Which of 9 crystals that contain zinc has an effective hole mass of 0.28 mₑ, within 0.05 mₑ? The effective hole mass is calculated with PBE+D3(BJ) in CP2K 2026.2, one candidate at a time. Before these calculations, all structures had been relaxed with PBEsol. The following values of band gap come from earlier calculations on the candidates.

| candidate | structure | band gap (eV) |
|---|---|---|
| Zn6TeSe3S2 | P2 | 0.546 |
| MgZnCdS3 | P3m1 | 1.791 |
| CdZnS2 | Pm | 1.380 |
| ZnCO3 | R-3c | 3.720 |
| Zn6Te2Se3S | P1 | 0.487 |
| Zn2As2O7 | C2/m | 1.934 |
| MgZn4O5 | Cm | 1.134 |
| Zn2Cd4Se3S3 | Pm | 0.879 |
| Zn2SiGeN4 | Pc | 2.757 |

Earlier data on crystals that contain zinc show that the effective hole mass is mostly larger where the band gap is larger. This holds for crystals that contain zinc and directs the search.

The search starts with CdZnS2, which gives 0.37 mₑ.

The result exceeds the target. Zn2Cd4Se3S3, whose band gap is smaller at 0.879 eV, follows and gives 0.25 mₑ.

This crystal satisfies the target, and no further candidates are needed.